Here the aim is to find, among 11 crystals that contain palladium, one with a maximum atomic spin moment of 2.66 μB, within 0.08 μB. The calculations use PBEsol in GPAW and cover one candidate at a time. All structures had first been relaxed with PBE.

Below, the density of states near the Fermi level of each candidate is given. All values stem from earlier calculations.

```
candidate	DOS within 0.2 eV of the Fermi level (states/eV per atom)
FePd (NiAs type)	0.844
Fe2PdRh (P4/mmm)	1.101
Mn5Pd3Pt2 (P2/m)	0.432
Co2PdPtGe2 (P-6m2)	0.860
FePd3 (I4/mmm)	0.748
NiPd (R-3m)	1.664
Fe4Pd (R-3m)	0.924
FeCoPd2 (I-4m2)	1.076
Fe2PdIr (P4/mmm)	1.129
Fe3Pd3Pt2 (P-4m2)	0.907
Co3Pd (Cu3Au type)	1.154
```

Earlier work on crystals that contain palladium gives a rule. A higher density of states near the Fermi level mostly means a smaller maximum atomic spin moment. The search follows this rule. Fe2PdRh is the first candidate. Its maximum atomic spin moment is 2.87 μB. Since this is too high, Co3Pd is chosen next. Its density of states near the Fermi level, 1.154 states/eV per atom, is higher. It gives 1.82 μB. This is too low. So the next candidate should have a lower density of states near the Fermi level. It is Fe2PdIr, with a density of states near the Fermi level of 1.129 states/eV per atom. It gives 2.66 μB. So this crystal meets the target of 2.66 μB. The search stops.